The question here is at which strain along [100] under uniaxial stress the transverse strain of Y2Sc3N5 (C2/m) reaches -0.29 %, within 0.03 %. I answered it with MACE-MPA-0 calculations in MACE. Runs are possible only at the following settings: -1.6, -0.8, +0.8 and +1.6 %.

At +0.8 %, the first run gives -0.15 %. So far the result is too high. Since a crystal that is stretched in one direction usually shrinks across it, the next setting should be +1.6 %. The run with +1.6 % gives -0.28 %. This result is within the tolerance of the target. The search ends here.